The lattice parameter b of NbIrRu2O8 (Imm2) should come to 6.5642 Å, within 0.0050 Å. The question is which pressure achieves this. Runs with PBEsol in the unnamed code are used to find out. Only 0, 2.5, 5 and 10 GPa can be used. Other settings are not available for runs.

The search starts at 10 GPa. The result is 6.4980 Å.

The value so far is too low. It is known that pressure usually shortens the lattice parameters. The next setting is therefore 2.5 GPa. It gives 6.5622 Å. The result meets the target of 6.5642 Å within the tolerance. The search stops after two runs.